Search for the share of Te replaced by S that gives ZnCd2Te3 (C2) the wanted bulk modulus

For ZnCd2Te3 (C2), the share of Te replaced by S was sought at which the calculated bulk modulus equals 42.8 GPa within 0.9 GPa. All runs used PET-MAD-S 1.6+D3(BJ) in UPET. Runs are restricted to 0, 16.7, 50 and 83.3 %.

A value of 52.1 GPa is obtained in the first run, at 50 %.

Because the value is too high and one point alone gives no direction, the next run is placed at 0 %. It yields 42.8 GPa.

The result meets the target of 42.8 GPa within the tolerance, which ends the search.